Calculations with PBE, run in GPAW, are used here to find the biaxial strain in the (110) plane that brings the band gap of ZrHfTi2O8 (P-4m2) to 2.21 eV within 0.01 eV. Before these calculations, the crystal structures had been relaxed with PBEsol. Not every setting is open to calculation. Runs can be carried out at -2.4, -1.6, -0.8 and 0 % only.

Starting at 0 %, the calculation gives 2.30 eV. With the first run at a limit of the range and its value too high, the remaining candidates all lie on one side. Trying -1.6 % next gives 2.25 eV. The last two points, joined by a straight line, suggest about -2.88 %. Taking the nearest setting, -2.4 %, the result is 2.21 eV. At -2.4 %, with 2.21 eV, the target of 2.21 eV is reached within the tolerance.

Here are all of those runs side by side, in the order in which they were carried out.

| strain (%) | band gap (eV) |
|---|---|
| 0 | 2.30 |
| -1.6 | 2.25 |
| -2.4 | 2.21 |